### Controlling the transverse strain of ScAlO3 (R32) with the strain along [0001] under uniaxial stress: a worked exercise

Exercise: find the strain along [0001] under uniaxial stress for which the transverse strain of ScAlO3 (R32) equals 0.308 % to within 0.060 %. We use PBE, as implemented in GPAW. The calculations are limited to the settings -2.4, -1.2, +1.2 and +2.4 %.

We begin at +2.4 %. The result is -0.534 %. We have a value that is too low. It is known that a crystal that is stretched in one direction usually shrinks across it. That points the search toward +1.2 %. With +1.2 % we obtain -0.272 %. The linear estimate is -1.5 %. Of the available settings, -1.2 % is nearest. It yields 0.282 %. The result at -1.2 %, 0.282 %, is close enough to 0.308 %. We stop after three runs.